A search was made for the biaxial strain in the (001) plane at which the volume per atom of CaAl2 (cubic Laves) equals 21.16 Å³ to within 0.05 Å³, using PBEsol as implemented in Quantum ESPRESSO. Calculations are available only at 0, +1, +2 and +3 %, so the search is confined to these settings.

The search begins at 0 %, where the value is 20.83 Å³. Because stretching a crystal usually gives it more volume, a result that is too low points to the side of the range where +1 % lies, and the run at that setting gave 21.16 Å³. This is close enough to the target of 21.16 Å³, and the search ended after two runs.